### Matching the density of states near the Fermi level of Hf2Cu (I4/mmm) to a target by changing the thickness of a film with (001) faces

This section finds the thickness of a film with (001) faces that gives Hf2Cu (I4/mmm) a density of states near the Fermi level of 2.24 states/eV per atom. The tolerance is 0.06 states/eV per atom. PBEsol calculations in the unnamed code are used. Calculations can be done at 5.5, 11, 16.5 and 22 Å only.

The first run, at 11 Å, gives 1.70 states/eV per atom. This lies below the target. A second setting, 22 Å, is tried to find the direction. The result is 1.11 states/eV per atom. We reverse direction and run at 5.5 Å. The result is 2.27 states/eV per atom. This lies within the tolerance. The search stops here, after three runs.